**Selecting among crystals of two elements by maximum instantaneous d-shell moment**

Among 13 crystals of two elements, we seek one with a maximum instantaneous d-shell moment of 2.03 μB, allowing a deviation of 0.06 μB. Each candidate is calculated separately with PBEsol+DMFT, using w2dynamics. The geometries come from an earlier relaxation with PBEsol and were kept as they were for the present calculations. The DMFT results are for the paramagnetic state at 600 K. Earlier calculations supply the maximum lasting d-shell moment of the candidates, and the table below gathers these values.

\begin{tabular}{lrr}
\hline
candidate & structure & max. lasting moment of a d shell (μB) \\
\hline
FeRu7 & Fm-3m & 1.0 \\
MnB & Cmcm & 1.1 \\
Ni2Si & antifluorite & 0.1 \\
NiBr3 & R-3c & 0.3 \\
Fe3Mo & Cu3Au type & 0.5 \\
Ti3In & Pm-3n & 0.3 \\
NbMo & CsCl type & 0.0 \\
CoSn & P6/mmm & 0.2 \\
Mn3Pt & Cu3Au type & 1.4 \\
CoO & rock salt & 2.9 \\
NiSe2 & Pa-3 & 0.2 \\
NiCl3 & R-3c & 0.7 \\
VSi2 & Fddd & 0.2 \\
\hline
\end{tabular}

Among crystals of two elements, earlier results indicate that a larger maximum lasting d-shell moment mostly goes with a larger maximum instantaneous d-shell moment, so the search was steered by the maximum lasting d-shell moment of each candidate.

Calculating MnB first yields a maximum instantaneous d-shell moment of 2.15 μB. That result is too high, so the next candidate is a crystal with a smaller maximum lasting d-shell moment: NiCl3, whose maximum lasting d-shell moment is 0.7 μB. It gives 1.39 μB. Drawing a straight line through the two most recent results places the target near a maximum lasting d-shell moment of 1.0 μB. The nearest remaining candidate is FeRu7 (1.0 μB), which yields 2.12 μB. For this search, the expected maximum lasting d-shell moment lay between 0.7 μB and 1.0 μB, as indicated by the results so far and by the rule used to choose candidates. Since no untried candidate has a maximum lasting d-shell moment in that window, the search was ended there. The closest value came from FeRu7, at 2.12 μB.